## Dependence of the change in volume per atom of Al2CoAg (Heusler) on pressure

For Al2CoAg (Heusler), the pressure is sought that gives a change in volume per atom of -6.49 % to within 0.20 %. Each setting is evaluated with PET-OMat-S in UPET 0.3.1. Calculations are available only at 2.5, 5, 7.5 and 10 GPa, so the question can be answered only for these settings.

A first calculation is made at 7.5 GPa and gives -4.99 %. Too high a value after one run leaves the direction open, so 5 GPa is tried next and gives -3.49 %. From a straight line through the latest two points, the target is expected at about 10.0 GPa. The next run therefore uses 10 GPa, the closest available setting, and yields -6.37 %. Since the target of -6.49 % is met within the tolerance, the search stops here.